Search over biaxial strain in the (10-10) plane for the volume per atom of Pd2Ge (P-62m)

Pd2Ge (P-62m), volume per atom. Want 14.923 Å³, within 0.020 Å³. Will scan biaxial strain in the (10-10) plane. PBEsol calculations in Quantum ESPRESSO 7.5. We can compute at 0, +1.5, +3 and +4.5 % and at no other settings.

First run at +3 %: 15.074 Å³. So far the value is too high. We know that stretching a crystal usually gives it more volume. That points to +1.5 %, which gives 14.912 Å³. The result is within the tolerance. The search is finished after two runs.